A search was made among 17 crystals that contain tantalum for a density of 7.9 g/cm³, within 0.4 g/cm³, with each candidate calculated in turn using PET-OMat-S in UPET.

The mean atomic mass of each candidate was already known and is listed in the following table.

| candidate | structure | mean atomic mass (u) |
|---|---|---|
| TaGaO4 | Cmc2_1 | 52.44 |
| TaNb2W4 | Fmm2 | 157.45 |
| TaSi4C5 | Cm | 35.33 |
| Ta3Nb2Ru5 | P2/m | 123.40 |
| Ta2NbCr3N6 | P31m | 57.90 |
| TiTa3Co8 | P-4m2 | 88.52 |
| ScHf2TaO8 | I-4 | 59.24 |
| Ta8Ni3Pt | I4_122 | 151.56 |
| Ta2W2MoN5 | C2 | 89.56 |
| Ta2NbC3 | Immm | 81.81 |
| Ta2SN | Amm2 | 101.99 |
| Ta2B | CdI2 type | 124.24 |
| Ta5NbW6 | Cm | 175.06 |
| TaCu6W | P-6m2 | 93.26 |
| Ta2MoSi6 | C222 | 69.60 |
| K2TaNbO6 | Pm | 44.80 |
| TaCrO4 | I4_1md | 49.49 |

For crystals that contain tantalum, previous results indicated that the mean atomic mass and the density mostly rose together, those with a higher mean atomic mass having a higher density. This informed the selection.

Starting with TiTa3Co8, the calculation gave 11.7 g/cm³. The value lay above the target, so the search moved to a lower mean atomic mass. For K2TaNbO6, with 44.80 u, the calculation gave 5.6 g/cm³. A linear estimate based on the last two results gave a mean atomic mass of about 61.28 u. The candidate ScHf2TaO8, with 59.24 u, was closest and resulted in 8.8 g/cm³. By a linear estimate from the two latest results, the target corresponds to a mean atomic mass of about 55.18 u. The closest remaining candidate, Ta2NbCr3N6 at 57.90 u, yielded 8.0 g/cm³. This crystal satisfied the requirement of 7.9 g/cm³, and the search closed after four runs.